### Screening of crystals that contain indium for a given band gap

Calculations with LDA in SIESTA 5.4.2 are used to find which of 15 crystals that contain indium has a band gap of 0.536 eV to within 0.050 eV, treating one candidate at a time. Prior to these calculations, the structures had been relaxed with PBEsol.

The table below gives the known mean atomic mass of every candidate.

\begin{tabular}{lrr}
\hline
candidate & structure & mean atomic mass (u) \\
\hline
AlIn2Bi3 & P3m1 & 147.26 \\
Ga2InBN4 & Cm & 40.14 \\
GaIn2Te2Se & P3m1 & 105.59 \\
AlInAs2 & R3m & 72.91 \\
Y2InN3 & Immm & 55.78 \\
In3Co & P6\_3/mmc & 100.85 \\
AlGaInN3 & Cm & 42.26 \\
In2Ag9Au & P4/mmm & 116.45 \\
YSc3In2N6 & C2/m & 44.79 \\
GaIn3P4 & R3m & 67.26 \\
Al2InSbAs2 & Imm2 & 73.40 \\
Al2Ga3InN6 & P3m1 & 38.50 \\
InTlS2 & P6\_3/mmc & 95.83 \\
TiIn3O6 & R3 & 48.83 \\
In2Fe4Co & R-3m & 73.14 \\
\hline
\end{tabular}

The choice of the next candidate is guided by earlier results for crystals that contain indium, in which a higher mean atomic mass is mostly accompanied by a smaller band gap.

1. The first candidate is InTlS2, with a calculated band gap of 0.000 eV.
2. As the value is too low, a candidate with a lower mean atomic mass is selected, namely GaIn3P4, with 67.26 u. Its result is 0.486 eV.

With this result inside the tolerance, the search identifies this crystal as the one sought.